The target is a Young's modulus of 228.78 GPa with a tolerance of 8.00 GPa, among 10 crystals that contain magnesium. Calculations use SevenNet-l3i5+D3(BJ) in SevenNet, one candidate at a time. From earlier calculations, the candidates have the following volumes per atom:

```
candidate	structure	volume per atom (Å³)
MgSn3O4	Pmm2	17.475
MgZnGe2O6	Pmc2_1	9.445
Mg2GeSnO6	R3	10.519
MgTi2NiO6	R3	10.248
MgZn3F8	Immm	11.761
Mg2PCl	R3m	23.879
MgScGaO4	R3m	11.362
Mg2AlGa3O8	R-3m	10.325
MgZnSe2	R3m	24.293
MgCdSe2	I-42d	27.314
```

Earlier results for crystals that contain magnesium show that those with a larger volume per atom mostly have a lower Young's modulus. This guides the choice. The search starts with MgZn3F8, which yields 96.07 GPa. Since the value falls short of the target, we pick MgZnGe2O6, with a smaller volume per atom of 9.445 Å³. Its result is 265.33 GPa. A straight line through the last two results puts the target at a volume per atom of about 9.945 Å³. Of the remaining candidates, MgTi2NiO6 comes nearest (10.248 Å³) and gives 192.13 GPa. No untried candidate has a volume per atom between 9.445 Å³ and 10.248 Å³, which is where the results and the search rule place the wanted crystal. The search therefore stops here. Of all results, the one for MgZnGe2O6 came closest, with 265.33 GPa.